Which of 8 crystals that contain aluminium has a mean nearest-neighbour distance of 2.541 Å, within 0.020 Å? We calculate the mean nearest-neighbour distance for one candidate at a time, with PBEsol in GPAW.

The mean atomic mass of every candidate is already known. The table lists it.

```
candidate,mean atomic mass (u)
Al8C4S3O (R3m),24
AlGaInAs3 (Pc),73
AlAsO4 (P-42_1m),28
AlGa2BAs4 (P3m1),60
Zr3Al3PdIr2 (P-62m),94
NbAl5Rh4 (P4/mmm),64
Y3AlN4 (P-43m),44
AlMo4C3 (P6_3/mmc),56
```

We draw on earlier results for crystals that contain aluminium. In these, a higher mean atomic mass mostly means a larger mean nearest-neighbour distance. That steers the choice.

We start with AlGa2BAs4. The result is 2.317 Å.

Too low. AlGaInAs3 has a higher mean atomic mass, 73 u. Its result is 2.482 Å.

The value falls short. We choose Zr3Al3PdIr2, whose mean atomic mass of 94 u is higher. The calculation yields 2.656 Å.

We stop the search after three runs. The results and the rule behind the search say that the wanted crystal should have a mean atomic mass between 73 u and 94 u. None of the untried candidates lies there. Among the crystals tried, AlGaInAs3 comes closest, at 2.482 Å.